## Dependence of the minimum direct gap of ZnTe (zinc blende) on biaxial strain in the (001) plane

This section finds the biaxial strain in the (001) plane giving ZnTe (zinc blende) a minimum direct gap of 1.074 eV, within 0.010 eV, using PBE calculations in Quantum ESPRESSO 7.5. The permitted settings are 0, +0.75, +1.5 and +2.25 %. No other values can be requested.

A first calculation at 0 % gives 1.105 eV.

The search started at an end of the setting range. That run gave a value above the target, so the remaining candidates all lie on one side of it. +0.75 % is next and gives 1.037 eV.

Between 0 % and +0.75 %, which are neighbours in the set of settings, the result crosses 1.074 eV without coming within the tolerance. Closest: 0 %, 1.105 eV. Estimated position of 1.074 eV by linear interpolation: about +0.34 %.